Our goal is a volume per atom of 13.509 Å³, within 0.400 Å³, and the candidates are 13 crystals of space group P-3m1. Each is calculated separately with PET-OMat-S using UPET. Each candidate's mean atomic mass, known beforehand, appears in the table that follows.

| candidate | mean atomic mass (u) |
|---|---|
| Al3Pd2 | 58.76 |
| AlIn2As3 | 80.23 |
| CrNiTe2 | 91.47 |
| Cu5Pt | 85.47 |
| LiFeS2 | 31.73 |
| CrFeSb2 | 87.84 |
| VMnAs2 | 63.93 |
| Ni2IrSi6 | 53.12 |
| ZrNb2N3 | 53.18 |
| In3Ag2 | 112.04 |
| ZrHfMoN3 | 67.95 |
| Ti3Mo3C2N4 | 42.63 |
| Zr2TiC3 | 44.39 |

For crystals of space group P-3m1, earlier results suggest that the mean atomic mass and the volume per atom tend to rise together: a higher mean atomic mass mostly comes with a larger volume per atom. This guides the choice of candidates.

Taking VMnAs2 first, we obtain 15.852 Å³.

Being above the target, the result points toward a lower mean atomic mass, so we calculate Ni2IrSi6 (53.12 u) and find 14.124 Å³.

Since the value lies above the target, we turn to a crystal with a lower mean atomic mass, namely Ti3Mo3C2N4 with 42.63 u, and obtain 10.261 Å³.

Being below the target, the result points toward a higher mean atomic mass, so we calculate Zr2TiC3 (44.39 u) and find 12.121 Å³.

At this point the search comes to an end without finding the crystal it was after. Both the guiding rule and the earlier results indicate a mean atomic mass between 44.39 u and 53.12 u, but among the candidates not yet tried there is none whose mean atomic mass lies between these bounds. The closest of the computed values was that of Ni2IrSi6, namely 14.124 Å³.